At which biaxial strain in the (001) plane does the volume per atom of Fe5Co3NiPt (Amm2) reach 11.819 Å³, within 0.005 Å³? We answer this with PET-OMat-S calculations in UPET. Only a fixed set of settings can be used. These are -2, -1, 0, +1 and +2 %.

We start at -2 %. The result is 11.755 Å³. With the value too low, and knowing that stretching a crystal usually gives it more volume, we choose -1 %. This run gives 11.794 Å³. A straight line through the last two runs reaches the target at about -0.4 %. The nearest available setting is 0 %. It gives 11.818 Å³. We have reached the target. The setting is 0 %, and the value is 11.818 Å³.